The band gap of Mg2SiGeN4 (Pc) is to be brought to 3.694 eV (tolerance 0.004 eV) by varying the strain along [100] under uniaxial stress. Each run uses revPBE+D3(BJ) in CP2K 2026.2. Structures: relaxed with LDA before these calculations. Only the following settings are open for runs: 0, +0.75, +1.5 and +2.25 %.

Starting at 0 %, the result is 3.745 eV. The starting setting was the end of the available range, and its value was too high. The search can move in one direction only. Next: +0.75 %, giving 3.723 eV.

Straight-line estimate: +1.74 %. Next run at the nearest available setting, +1.5 %. Result 3.696 eV. The target was 3.694 eV, and this result is within tolerance. Done.